At which biaxial strain in the (001) plane does the density of RuSi (CsCl type) reach 8.67 g/cm³, within 0.02 g/cm³? I answer this question with calculations using PBEsol in GPAW. The available data are limited to the settings -2, -1, 0, +1 and +2 %.

The run at +2 %, with which I began, gives 8.41 g/cm³. The search has so far produced a value that is too low. As stretching a crystal usually lowers its density, the setting to try next is +1 %. Its result is 8.54 g/cm³. A straight line through the last two runs reaches the target at about 0.0 %. The nearest available setting is 0 %, and there I obtain 8.66 g/cm³. This lies within the tolerance of the target, so I end the search here, after three runs.